This search covers 13 crystals of space group C2/m that contain nitrogen. The aim is a formation energy of −1.77 eV/atom, within 0.03 eV/atom, calculated with PBEsol in VASP 6.6.1, one crystal after another. For each candidate, the mean nearest-neighbour distance is already known from earlier calculations. The table collects these values.

```
candidate    mean nearest-neighbour distance (Å)
Sc2AlIn3N6                                  2.18
ZrMoN2                                      2.17
Sc3BiN4                                     2.22
Fe5SnN6                                     2.01
HfTi2Nb3N6                                  2.13
HfNb3N4                                     2.22
Sc3Al3In2N8                                 2.11
Sc2AlInN4                                   2.16
YSc2AlInN5                                  2.18
YAl2InN4                                    2.12
Zr5CN4                                      2.27
Sc2Al3InN6                                  2.15
Mg2N2O7                                     1.48
```

The choice follows a trend from earlier results: in crystals of space group C2/m that contain nitrogen, the mean nearest-neighbour distance and formation energy mostly move in opposite directions, so a larger mean nearest-neighbour distance points to a lower formation energy.

The calculation for HfTi2Nb3N6, our first pick, gives −1.60 eV/atom.

The result lies above the target. Next is Sc2AlIn3N6, whose mean nearest-neighbour distance is larger (2.18 Å), and it yields −0.76 eV/atom.

The value for Sc2AlIn3N6 drifts away from the target. The mean nearest-neighbour distance guides the search only in part, and we proceed. Since the value is too high, we try Zr5CN4, which has a larger mean nearest-neighbour distance (2.27 Å). Result: −1.79 eV/atom.

This crystal fits −1.77 eV/atom, so the search closes after three runs.